Screening films with (010) faces by electron affinity

This search looks for a crystal among 16 films with (010) faces whose electron affinity comes to 2.764 eV, to within 0.100 eV. Each is calculated in turn with PBEsol in VASP.

For each candidate, band gap is already known from earlier calculations:

```
candidate	crystal structure	film	band gap (eV)
CdAs(010)	–	8 Å, As at the surface	0.66
AlGaInP3(010)	Cm	5.9 Å	0.50
Ga2HgSe2(010)	–	9 Å, Se at the surface	0.83
Li5BrCl4(010)	Immm	5.1 Å	4.90
NaLi2Sc3N3Cl3(010)	Cm	15.0 Å	2.88
BaSrZn2S2O2(010)	Amm2	7.7 Å	1.99
CsHClF(010)	Ima2	6.9 Å	5.14
GaAgAsBr(010)	Cc	8.3 Å	1.12
Mg2Zn2Te3S(010)	Cm	6.4 Å	1.93
Pb2TeSe(010)	–	8 Å, Se at the surface	0.49
Sc5GaN6(010)	C2/m	9.4 Å	0.81
AlGaS3(010)	C2/m	3.6 Å	1.49
Zr3Si3Br2N6F4(010)	–	7 Å, Br at the surface	2.76
Ga5InAs6(010)	Cm	6.1 Å	0.18
Si2Sn(010)	Imm2	18.4 Å, H-capped	0.41
Al2Ga3As5(010)	Cm	6.0 Å	0.18
```

Among films with (010) faces, earlier results link a larger band gap to a smaller electron affinity in most cases. The search uses this to pick the next candidate.

1. Si2Sn(010) is run first and gives 3.974 eV.
2. The result is above target, so BaSrZn2S2O2(010), with a larger band gap of 1.99 eV, is next. It gives 2.677 eV.

This crystal is the one the search was looking for.